**Density of HfTiN2 (P-6m2) as a function of strain along [1-100] under uniaxial stress**

The goal is the strain along [1-100] under uniaxial stress at which HfTiN2 (P-6m2) has a density of 9.708 g/cm³, to within 0.010 g/cm³. Runs use PBE in SIESTA 5.4.2. Runs are restricted to -1, 0, +1 and +2 %, and no other settings can be requested.

The first run, at +2 %, gives 9.673 g/cm³. The value so far is too low. Since stretching a crystal usually lowers its density, the next setting is 0 %, which gives 9.792 g/cm³.

From a linear estimate the target lies at about +1.4 %. Running at the nearest setting, +1 %, yields 9.732 g/cm³. The search ends without a match. The target of 9.708 g/cm³ falls between the results of the neighbouring settings +1 % and +2 %, and both miss it by more than the tolerance. +1 % comes closest, at 9.732 g/cm³. Linear interpolation puts the target near +1.4 %.